## Finding the strain along [001] under uniaxial stress at which FeCo (Amm2) reaches a given mean nearest-neighbour distance

The task is to determine at which strain along [001] under uniaxial stress the mean nearest-neighbour distance of FeCo (Amm2) comes to 2.420 Å within 0.001 Å. Each run is a PBE calculation in VASP. In this exercise the calculations can be carried out only at the settings -1.5, -1, -0.5 and 0 %, so the answer must be chosen from among these values.

Our first run is made at 0 %, and it gives 2.436 Å. At this stage the value is too high. It is known that stretching a crystal usually moves its atoms apart, and so the setting -0.5 % should bring the value closer to the target. The run gives 2.431 Å. From a linear estimate through the last two runs, the target should lie near -1.60 %. The closest setting on offer is -1.5 %, which gives 2.420 Å. The result is within the tolerance of the target, so we stop here, having made three runs.